Which biaxial strain in the (010) plane gives ZrHf4N5 (R-3m) a mean nearest-neighbour distance of 2.2478 Å, within 0.0005 Å? Runs with PET-OMAD-S in UPET are used to find it. Runs are available only at 0, +1, +2 and +3 %.

Run one is at +3 % and gives 2.2512 Å.

So far the result is too high. Because stretching a crystal usually moves its atoms apart, the search moved to +1 %. That run gave 2.2444 Å.

A straight line through the last two runs reaches the target at about +2.0 %. The nearest available setting is +2 %. It gives 2.2476 Å.

No further runs are needed. The tolerance is met.